The aim is to find the pressure at which SrCN2 (R-3m) has a minimum direct gap of 4.461 eV, within 0.009 eV. The minimum direct gap is calculated with TPSS in VASP 6.6.1. The available settings are limited to 0, 2, 4, 6 and 8 GPa.

We start at 0 GPa, which gives 4.581 eV.

With the extreme setting already giving too high a value, only settings in one direction are left to test. Next is 4 GPa, with a result of 4.518 eV.

Drawing a straight line through the last two results gives about 7.6 GPa for the target. We use 8 GPa, the nearest available setting, and obtain 4.401 eV.

A straight line through the two latest runs meets the target at roughly 5.9 GPa. The next run is therefore at 6 GPa, the nearest available setting, giving 4.463 eV.

With this result inside the tolerance, the search is complete after four runs.